HfTi2Pb3O9 (Cmmm): control of the lattice parameter a by variation of the pressure

Runs at different values of the pressure were performed with r2SCAN in VASP 6.6.1 in order to bring the lattice parameter a of HfTi2Pb3O9 (Cmmm) to 5.6363 Å, within 0.0040 Å. The settings accessible to the calculations are restricted to 0, 2, 4 and 8 GPa.

The search is started at 0 GPa, which yields 5.6565 Å.

The last value was found to be too high. This points to the side of 4 GPa, because pressure usually shortens the lattice parameters, and a value of 5.6154 Å was obtained with that setting.

The straight line through the two latest values crosses the target at roughly 2.0 GPa. Accordingly, 2 GPa is chosen as the nearest available setting, and 5.6353 Å is obtained.

With 5.6353 Å at 2 GPa, the target is met. In total, three runs were required.